# Finding the pressure that gives CaPd2 (cubic Laves) a chosen change in volume per atom

Problem: find the pressure for which the calculated change in volume per atom of CaPd2 (cubic Laves) lies within 0.2 % of -4.1 %. Method: SevenNet-l3i5, in SevenNet. Only the following settings are available for runs: 1.5, 3, 4.5 and 6 GPa.

Starting at 3 GPa, we find -2.9 %. Too high, but a single point says nothing about the slope. We therefore run at 4.5 GPa, which gives -4.2 %.

Since this is within the tolerance, the search is finished after two runs. For the exact value of -4.1 %, interpolation between the runs gives a setting of about 4.38 GPa.